At what share of Se replaced by S does the volume per atom of HgSe (wurtzite) come to 29.66 Å³, within 0.20 Å³? Calculations with r2SCAN in the unnamed code answer this. The available settings are limited to 0, 25, 50, 75 and 100 %.

Our first try is at 100 %, which gives 26.06 Å³. The first run already used a setting at one end of the range, and its result came out too low. That leaves only the settings on one side, so the next run uses 75 %, which gives 26.90 Å³. The change helped but fell short, so we continue in the same direction to 25 %, which yields 28.67 Å³. The step was in the right direction, so we keep going and run at 0 %. The result is 29.59 Å³. The result is close enough to the target, so we are done after four runs.